The runs below search 12 crystals that contain lead for one with a mean nearest-neighbour distance of 2.435 Å, within 0.050 Å. Candidates are taken in turn, and each is calculated with rev-vdW-DF2 in CP2K. Each candidate's mean atomic mass was already known, and these values are collected below.

```
candidate,structure,mean atomic mass (u)
LaSnPb2,P4/mmm,168.0
Ba2PbO4,I4/mmm,78.0
PbSb2O6,P-31m,60.7
TiPbSe2S2,P3m1,79.5
Ge3PbC4,P3m1,59.1
SnPbO3,cubic perovskite,74.8
Si4Ge3Pb2C3,P3m1,65.1
Pb4Te3S,Pm-3m,155.5
AlPbTe3,P-31m,123.4
Zr4Ge3Pb4C5,P3m1,92.0
PbBi2Se4,R-3m,134.4
ZnPb3Se3S,R3m,119.5
```

Since earlier results for crystals that contain lead show that those with a higher mean atomic mass mostly also have a larger mean nearest-neighbour distance, the mean atomic mass served as a guide in choosing the next candidate.

The search begins with SnPbO3, and the calculation gives 2.243 Å. To bring the value up, the search turns to Zr4Ge3Pb4C5, which has a higher mean atomic mass of 92.0 u. Its result is 2.401 Å. This crystal is therefore the one the search was looking for, found after two runs.